Tuning the in-plane stress of MgZn2Cd3Te6 (P3m1) by biaxial strain in the (0001) plane

This section determines the biaxial strain in the (0001) plane at which the in-plane stress of MgZn2Cd3Te6 (P3m1) reaches 1.3 GPa, within 0.1 GPa, using SevenNet-l3i5+D3(BJ) calculations in SevenNet. Runs can be carried out at -2, -1, +1 and +2 %, and at no other setting.

The first run, at +1 %, gives 0.7 GPa.

The value obtained so far is too low. Since more stretching needs more tensile stress, the next run uses +2 %, which gives 1.3 GPa.

With the result inside the tolerance, the search is complete after two runs.